### Finding the biaxial strain in the (001) plane that gives ZnNiCu2 (P4/mmm) a chosen volume per atom

For ZnNiCu2 (P4/mmm), the question is at which biaxial strain in the (001) plane the volume per atom reaches 11.666 Å³, within 0.010 Å³. Calculations with r2SCAN in the unnamed plane-wave code answer it one run at a time. The calculations can only be carried out at a fixed set of settings, namely -1, 0, +1 and +2 %.

The search opens at 0 %, with a result of 11.507 Å³.

With the current result too low, physics offers a clear hint: stretching a crystal usually gives it more volume. Following that hint, the search moves to +2 %, which gives 11.671 Å³. This is close enough to the target of 11.666 Å³, so the search stops after two runs.